The task is to find, among 9 crystals that contain scandium, a crystal whose volume per atom is 9.781 Å³ within 0.090 Å³. The calculations use PBEsol in VASP. They are done one candidate at a time. Each candidate's mean atomic mass is known in advance, as follows:

| candidate | structure | mean atomic mass (u) |
|---|---|---|
| ScAlN2 | Pm | 24.99 |
| ScInCu2W4O16 | C2 | 53.26 |
| ScNbO4 | Cmmm | 33.64 |
| Lu2Sc3N5 | Immm | 55.48 |
| LuScAl2O6 | P2_1/c | 36.99 |
| ScB3N4 | P3m1 | 16.68 |
| ScAl5In2N8 | P2/m | 32.60 |
| ScAl4Ga2InO12 | Pm | 29.96 |
| KScIrO4 | I4mm | 48.61 |

We know something from earlier results. In crystals that contain scandium, the volume per atom is mostly larger when the mean atomic mass is higher. The search uses this.

The first candidate is Lu2Sc3N5. Its volume per atom comes out as 11.914 Å³. We are above the target. We pick a crystal with a lower mean atomic mass. That is LuScAl2O6, with 36.99 u, and it gives 10.934 Å³. The last result is too high. So the next candidate has a lower mean atomic mass: ScAlN2, at 24.99 u. It gives 9.790 Å³. The target was 9.781 Å³. This crystal meets it, so the search stops here.